Screening films that contain chlorine by band gap

I look among 10 films that contain chlorine for one with a band gap of 1.56 eV within 0.20 eV, calculating each candidate in turn with PBEsol in GPAW.

The mean nearest-neighbour distance of each candidate is known from earlier calculations and is listed below.

\begin{tabular}{lrrr}
\hline
candidate & crystal structure & film & mean nearest-neighbour distance (Å) \\
\hline
Si4Cl(111) & – & 13 Å, H-capped, Cl at the surface & 2.239 \\
RbK5Cl6(010) & C2/m & 20.0 Å & 3.080 \\
CsLi2Cl3(110) & Cmcm & 14.6 Å & 2.506 \\
KCl(001) & rock salt & 18.7 Å & 3.103 \\
CsCl(001) & rock salt & 3.4 Å & 3.444 \\
Li4PCl(11-20) & R-3m & 4.2 Å & 2.350 \\
Li4BrCl3(010) & C2/m & 9.1 Å & 2.455 \\
Ba2PCl(11-20) & R-3m & 9.2 Å & 3.043 \\
CuCl(110) & zinc blende & 11.2 Å & 2.249 \\
PbCl2(110) & fluorite & 4.9 Å & 2.716 \\
\hline
\end{tabular}

In earlier results for films that contain chlorine, the band gap mostly rises with the mean nearest-neighbour distance, so a larger mean nearest-neighbour distance points to a larger band gap. I picked candidates on that basis. My first calculation is for CsLi2Cl3(110) and gives 5.35 eV. Since the value is above the target, I choose Si4Cl(111), whose mean nearest-neighbour distance is smaller at 2.239 Å. Its result is 0.73 eV. A straight line through the last two results puts the target at a mean nearest-neighbour distance of about 2.287 Å. Of the remaining candidates, CuCl(110) comes nearest (2.249 Å), and it gives 1.50 eV. So this crystal is the one I was looking for, found after three runs.